**Screening crystals that contain fluorine by band gap**

The task is to find which of 14 crystals that contain fluorine has a band gap of 7.7 eV, within 0.3 eV. The band gap is calculated with PBEsol in FLEUR, one candidate at a time. The structures used here are not relaxed with the present method but had been relaxed earlier with r2SCAN. Before any calculation, we have the mean atomic mass of each candidate, as listed below.

```
candidate         structure  mean atomic mass (u)
Rb2KAlF6              Fm-3m                  35.1
Cs2NaAlF6             Fm-3m                  43.0
CdF2               fluorite                  50.1
K2NaAlF6              Fm-3m                  24.2
CsCdF3     cubic perovskite                  60.5
CsBiF4                 R-3m                  69.6
KZnF3      cubic perovskite                  32.3
CsPbIF2              P4/mmm                 101.0
HfF2                 I4/mmm                  72.2
NaZnF3                 Pnma                  29.1
CsHgF3     cubic perovskite                  78.1
Rb2NaAlF6             Fm-3m                  33.5
CaSiF6                Fm-3m                  22.8
ZrZnF6                  R-3                  33.8
```

Within crystals that contain fluorine, earlier results show a higher mean atomic mass mostly paired with a smaller band gap, and this is what guides the choice here.

The first candidate is CsBiF4, whose band gap comes out as 4.6 eV. Too low. Following the rule of thumb, we choose Cs2NaAlF6, whose mean atomic mass of 43.0 u is lower, and find 6.9 eV. A straight line through the last two results puts the target at a mean atomic mass of about 33.7 u. Of the remaining candidates, ZrZnF6 comes nearest, at 33.8 u, and it gives 6.0 eV. Contrary to the rule of thumb, ZrZnF6 lies further from the target. Evidently the mean atomic mass is not the whole story, and we continue. To bring the value up, we move to a lower mean atomic mass and take CaSiF6, at 22.8 u. The calculation gives 7.5 eV. This crystal is therefore the one we were looking for.